## Finding the pressure that gives AlCuTe2 (P3m1) a chosen volume per atom

For AlCuTe2 (P3m1), I searched for the pressure that gives a volume per atom of 24.73 Å³ within 0.10 Å³, using calculations with LDA+U in Quantum ESPRESSO 7.5. Runs were possible only at 0, 2, 4 and 6 GPa, so I had to choose from these values.

The first calculation was at 0 GPa, and the result was 26.89 Å³. Because pressure lowers the volume per atom, and my value was too high, I tried 4 GPa next and obtained 25.27 Å³.

Using the last two runs for a linear estimate, I expected the target at roughly 5.3 GPa. At 6 GPa, the closest setting I had, the result was 24.66 Å³. The result is within the tolerance, which ended the search after three runs.